Using HSE06 in VASP, I calculate the band gap of one candidate at a time, looking among 11 crystals that contain zirconium for a value of 3.144 eV within 0.200 eV. The crystal structures were relaxed beforehand with r2SCAN.

For guidance, here is the mean atomic mass of each candidate, known beforehand.

```
candidate            mean atomic mass (u)
Mg2ZrTiO6 (P4/mmm)                  28.37
ZrHfN2 (C2/m)                       74.43
ZrTi2PtSi4 (Pm)                     61.80
Sr2ZrHfP4 (Imma)                    71.11
Zr5ZnPb3 (P6_3/mcm)                127.01
ZrHfPb2O6 (P4/mmm)                  78.01
ZrHfTi2O8 (Cm)                      41.12
Sr2ZrSnO6 (Fm-3m)                   48.12
Zr4CN (Cmmm)                        65.15
Sr2ZrPbO6 (Fm-3m)                   56.97
Zr3TiO8 (Pmm2)                      37.46
```

Earlier results for crystals that contain zirconium show that those with a higher mean atomic mass mostly have a smaller band gap. I use this to guide the choice. I start with Sr2ZrSnO6, which gives 5.859 eV. That is too high, so I turn to a crystal with a higher mean atomic mass: ZrHfPb2O6, at 78.01 u. It gives 3.508 eV. Too high. I pick Zr5ZnPb3, with a higher mean atomic mass of 127.01 u, and get 0.000 eV. After three runs, I find no untried candidate with a mean atomic mass between 78.01 u and 127.01 u, which is the range where the results so far and the search rule place the wanted crystal. The closest result was that of ZrHfPb2O6, at 3.508 eV.